Our target is a mean nearest-neighbour distance of 2.897 Å for K2AgSbBr6 (Fm-3m), within 0.006 Å. We vary the pressure and calculate each setting with PBEsol in GPAW. Runs are available at 0, 1, 2, 3 and 4 GPa and at no other setting, so the answer must be one of these.

Our first setting is 0 GPa. It gives 2.968 Å. The last value is too high, and pressure usually brings the atoms closer together. So we step to 1 GPa, where the calculation returns 2.932 Å. The last two runs, joined by a straight line, put the target at about 2.0 GPa. We take 2 GPa as the nearest setting and find 2.901 Å. We are now within the tolerance, so no further run is needed. The search takes three runs in total.